### Dependence of the band gap of CdTe (zinc blende) on biaxial strain in the (111) plane

For CdTe (zinc blende), the biaxial strain in the (111) plane is varied until the band gap is within 0.020 eV of 1.005 eV. All runs use r2SCAN in VASP 6.6.1. Runs exist for 0, +1, +2 and +3 % only. Other settings are not covered.

The search starts at 0 %, which gives 1.156 eV. +2 % is run second. The first run used an extreme setting and gave too high a value, which leaves only settings on one side. The value for +2 % is 0.971 eV.

The target falls between the values obtained at 0 % and +2 %, so the next run is at +1 %. Result: 1.059 eV. Result: no setting within the tolerance. Neighbouring settings +1 % and +2 % give values on either side of 1.005 eV. The nearer one is +2 %, at 0.971 eV. Interpolating linearly, 1.005 eV would be reached at about +1.6 %.